Setting the volume per atom of ZrHfO4 (Cmmm) through the biaxial strain in the (001) plane

At which biaxial strain in the (001) plane does the volume per atom of ZrHfO4 (Cmmm) come to 12.63 Å³, within 0.05 Å³? I answered this with calculations using PBEsol in VASP 6.6.1. Only -1.5, 0, +1.5 and +3 % can be used as settings.

Starting at 0 %, I obtain 12.53 Å³.

I found the value to be too low. As stretching a crystal usually gives it more volume, the next setting to try was +1.5 %, and it gave 12.80 Å³. Since the target of 12.63 Å³ lies between the results of the adjacent settings 0 % and +1.5 %, and neither is within the tolerance, the search stops here without a match. I take 0 % as the closest setting (12.53 Å³). A linear estimate puts the target at about +0.6 %.